Which of 11 crystals that contain zirconium has a density of 5.176 g/cm³, within 0.100 g/cm³? Runs with PBE+D3(BJ) in the unnamed code test one candidate at a time.

Each candidate's mean atomic mass is already available:

| candidate | mean atomic mass (u) |
|---|---|
| ZrHfSe4 (C2/m) | 98 |
| ZrHf2Se5S (Cm) | 97 |
| ZrWTe4 (Pmn2_1) | 131 |
| ZrSn2SeS5 (P3m1) | 63 |
| ZrP5 (Cmcm) | 41 |
| Zr2Se3S (P3m1) | 75 |
| ZrHfTe2Se2 (C2/m) | 114 |
| Ba2ZrHfO6 (P4/mmm) | 64 |
| ZrHf2VSe8 (P-3m1) | 94 |
| ZrHf2Nb2S10 (Cm) | 64 |
| Zr2HfSe5S (Cm) | 88 |

The choice uses a trend seen before in crystals that contain zirconium. Crystals of this kind with a higher mean atomic mass mostly have a higher density.

The search starts with ZrSn2SeS5. Result: 4.593 g/cm³.

Too low. So the next candidate has a higher mean atomic mass. This is Zr2Se3S, at 75 u. Result: 5.273 g/cm³.

The result is within the tolerance. This crystal is the answer. The search took two runs.